The effective electron mass of NbCu3Se4 (P-43m) is to be brought to 0.976 mₑ, within 0.006 mₑ, by varying the biaxial strain in the (001) plane. Each run is a PBEsol calculation in VASP 6.6.1. The accessible settings are limited to -4.5, -3, -1.5 and 0 %.

Starting at 0 %, the result is 1.046 mₑ. Since the first run sat at one end of the range and came out too high, only the settings on the opposite side are left. -1.5 % is next and gives 1.009 mₑ.

A linear estimate from the last two runs gives about -2.8 %. The next run uses the nearest setting, -3 %, and gives 0.977 mₑ. The result is close enough to 0.976 mₑ, and the search is complete after three runs.

The table lists every run, in order of execution.

```
strain (%)  electron mass (mₑ)
0                        1.046
-1.5                     1.009
-3                       0.977
```